Runs with PBEsol in the unnamed code were made to find the biaxial strain in the (10-10) plane at which V2GaC (P6_3/mmc) had a mean nearest-neighbour distance of 2.1520 Å, within 0.0020 Å. Only the settings -2.4, -1.2, 0, +1.2 and +2.4 % were available for the runs.

The search began at 0 %, which gave 2.1685 Å. At this point the result was too high. It is known that stretching a crystal usually moves its atoms apart. The search therefore moved to -2.4 %, which gave 2.1377 Å. A straight line through the last two runs reached the target at about -1.3 %. The nearest setting available was -1.2 %, which gave 2.1528 Å. This met the tolerance, and no further runs were needed. In total, three runs were made.